Among 10 crystals of space group Pm-3m, a crystal is sought whose Debye temperature equals 240 K to within 10 K. Candidates are calculated one after the other with PET-OMat-S in UPET.

Values of the volume per atom, known from earlier calculations, are tabulated below for all candidates.

| candidate | volume per atom (Å³) |
|---|---|
| MnNi2Sb | 14.4 |
| InFe3C | 11.4 |
| ZnIr3N | 13.6 |
| HgIr3N | 14.5 |
| Co3NiH4 | 6.4 |
| La4Se3S | 27.7 |
| Na4Li8HgPb3 | 21.7 |
| CdIr3N | 14.3 |
| Co3RuSi8 | 13.6 |
| Cr3GaN | 11.2 |

In earlier results for crystals of space group Pm-3m, the volume per atom and the Debye temperature mostly move in opposite directions: a larger volume per atom goes with a lower Debye temperature. This is used to select candidates.

1. A first calculation for HgIr3N yields 213 K.
2. As the value falls short of the target, the next candidate is chosen with a smaller volume per atom. This is Co3RuSi8 (13.6 Å³), which yields 500 K.
3. As the value exceeds the target, the next candidate is chosen with a larger volume per atom. This is MnNi2Sb (14.4 Å³), which yields 244 K.

This crystal is therefore the one sought, and the search ends.